## A target band gap among crystals that contain magnesium

The task is to find which of 10 crystals that contain magnesium has a band gap of 0.716 eV, within 0.100 eV. The band gap is calculated for one candidate at a time, with PBE in FLEUR MaX-R8.1. Before these calculations, the structures were relaxed with PBEsol, which is not the method used for the values themselves.

The following list gives the known mean atomic mass for all candidates.

| candidate | structure | mean atomic mass (u) |
|---|---|---|
| MgZn2O3 | P31m | 33.8 |
| MgZnTl2H6 | Fm-3m | 50.4 |
| Mg3As2 | Pn-3m | 44.6 |
| Mg3ZnO4 | I4/mmm | 25.3 |
| Mg3ZnO4 | Pm-3m | 25.3 |
| MgIr2O4 | spinel | 67.5 |
| MgAl | Fd-3m | 25.6 |
| Mg3Cu2Ag3 | C222 | 65.5 |
| MgMnSeS | R3m | 47.6 |
| Mg2NCl | R-3m | 24.5 |

Since earlier results for crystals that contain magnesium show that a higher mean atomic mass mostly comes with a smaller band gap, we choose the next candidate with this in mind. For the first candidate, MgZn2O3, the calculation gives 1.557 eV. Since the result is above the target, we turn to a crystal with a higher mean atomic mass, namely MgMnSeS (47.6 u). It gives 0.166 eV. A straight line through the last two results puts the target at a mean atomic mass of about 42.1 u. Of the candidates left, Mg3As2 comes nearest with 44.6 u, and it gives 0.664 eV. The search is thus finished after three runs, since this crystal is the one we set out to find.